At what biaxial strain in the (001) plane does Ti2SnPb3O9 (P4mm) reach a strain normal to the plane of 2.02 %, within 0.40 %? I addressed this with a series of PBEsol calculations in VASP 6.6.1. Calculations can be carried out only at the following settings: -1.5, -0.75, +0.75 and +1.5 %.

I started the search at +1.5 %, which gave −2.73 %.

It is known that a crystal that is stretched in a plane usually gets thinner across it. As my value so far was too low, I moved to +0.75 %, where the calculation gave −1.57 %.

A linear estimate from the last two runs places the target near −1.57 %. I therefore ran at −1.5 %, the closest setting available, and obtained 5.16 %.

From a linear estimate through the last two points, the target should lie at roughly −0.45 %. I chose −0.75 % as the nearest available setting, which gave 2.24 %.

With this value inside the tolerance, I stopped the search after four runs in total.